The question here is at which pressure the lattice parameter a of SrNbSeO2 (P4/mmm) reaches 4.0252 Å, within 0.0050 Å. We answer it with PET-MAD-S 1.6 calculations in UPET 0.3.1. The available settings are limited to 0, 5, 10 and 15 GPa.

The first run, at 0 GPa, gives 4.0973 Å. Our current value is too high, and pressure usually shortens the lattice parameters. The search therefore moves to 10 GPa, which gives 4.0273 Å. That is within the tolerance, so the search ends here.